Aim: find which of 10 crystals of space group Im-3m reaches an effective electron mass of 0.376 mₑ, give or take 0.008 mₑ. Method PBEsol, program VASP, one crystal at a time. The minimum direct gap of every candidate is known from earlier calculations. I list them here.

| candidate | minimum direct gap (eV) |
|---|---|
| Cs3RbI4 | 3.5 |
| Cs3RbBr4 | 4.2 |
| La3YAl4O12 | 3.3 |
| Cs4GePb3Br12 | 1.1 |
| Cs4CdPb3Br12 | 2.3 |
| K4Br3Cl | 4.1 |
| Cs4CaPb3Br12 | 2.3 |
| Rb4Br3Cl | 4.2 |
| Cs4SnPb3Br12 | 1.1 |
| Cs3RbCl4 | 5.0 |

Among crystals of space group Im-3m, a larger minimum direct gap has mostly gone with a larger effective electron mass in earlier results, so I let the minimum direct gap guide my choice. I start with Cs3RbI4: 0.331 mₑ. Below target, so I go to K4Br3Cl, with a larger minimum direct gap of 4.1 eV, and get 0.338 mₑ. The result is too low. Next is Cs3RbCl4, with a minimum direct gap of 5.0 eV, which is larger. It gives 0.381 mₑ. This crystal meets the target of 0.376 mₑ, and the search is over.